## Which of the crystals of space group Cm that contain nitrogen has the wanted band gap

Problem: which of the 9 crystals of space group Cm that contain nitrogen has a band gap of 1.064 eV, to within 0.090 eV? The band gap is calculated with optB86b-vdW in VASP, one candidate at a time. The crystal structures had previously been relaxed with PBEsol. The mean atomic mass, already known for each candidate, is listed below.

| candidate | mean atomic mass (u) |
|---|---|
| Al3Ga2InN6 | 34.9 |
| Al4GaInN6 | 31.4 |
| Ga5InN6 | 45.6 |
| ZrTi3CrN5 | 35.7 |
| Ta5NbN6 | 90.1 |
| AlGa4InN6 | 42.1 |
| Ta5WN6 | 97.7 |
| Al5InN6 | 27.8 |
| Ga3InN4 | 47.5 |

Among crystals of space group Cm that contain nitrogen, a higher mean atomic mass has mostly gone with a smaller band gap in earlier results, and we use this to choose. First, Ta5NbN6: 0.000 eV. Too low, so Ga5InN6 is tried next, with its lower mean atomic mass of 45.6 u. Result: 1.242 eV. Linearly, the target corresponds to a mean atomic mass of about 52.0 u. Among the remaining crystals, Ga3InN4, with 47.5 u, is nearest. It gives 1.035 eV. The result agrees with the target of 1.064 eV within the tolerance, so this is the crystal sought.